This section asks what strain along [010] under uniaxial stress brings the uniaxial stress of ScTaO4 (Cmmm) to 3.8 GPa. A tolerance of 0.5 GPa applies, and the calculations use PBEsol in CP2K. The accessible settings are limited to -2, -1, +1 and +2 %.

The initial run is made at −1 % and gives −3.1 GPa.

Because more stretching needs more tensile stress, the search can respond to a value that is too low in a definite way. It continues with +1 %. That run gives 2.8 GPa.

The value moved toward the target but did not reach it. A run further along, at +2 %, gives 5.2 GPa.

The settings +1 % and +2 % are neighbours, and their results enclose the target of 3.8 GPa. Both fall outside the tolerance. Of the two, +1 % is closer, with 2.8 GPa. The target would be reached at about +1.4 % on a straight line between them.